# Adjusting share of As replaced by Sb to reach a target lattice parameter b in Al4GaAs3P2 (Imm2)

This section finds the share of As replaced by Sb at which the lattice parameter b of Al4GaAs3P2 (Imm2) comes to 3.95 Å, within 0.01 Å, using calculations with r2SCAN in VASP 6.6.1. Calculations are available only at 0, 16.7, 66.7, 83.3 and 100 %.

Starting at 16.7 %, the result is 3.99 Å.

That is too high. To find out which way the value moves, a second run is made at 83.3 %, and it gives 4.13 Å.

Since the value moved away from the target, a run on the other side is made at 0 %. It yields 3.95 Å.

That is close enough to the target of 3.95 Å, and the search stops here.